### Finding the biaxial strain in the (001) plane that gives YHf2Ta (Pmm2) a chosen mean nearest-neighbour distance

Using PBE in VASP 6.6.1, I searched for the biaxial strain in the (001) plane at which YHf2Ta (Pmm2) has a mean nearest-neighbour distance of 3.065 Å, within 0.002 Å. Only the settings -2.4, -1.6, -0.8 and 0 % are open to calculation here.

My first run was at -0.8 %, and the result is 3.050 Å. The current value is too low. From physics, stretching a crystal usually moves its atoms apart. The next setting is therefore 0 %, and there the value is 3.066 Å.

With this result the search is finished, after two runs in total. Between the runs, an interpolation puts exactly 3.065 Å at about -0.050 %.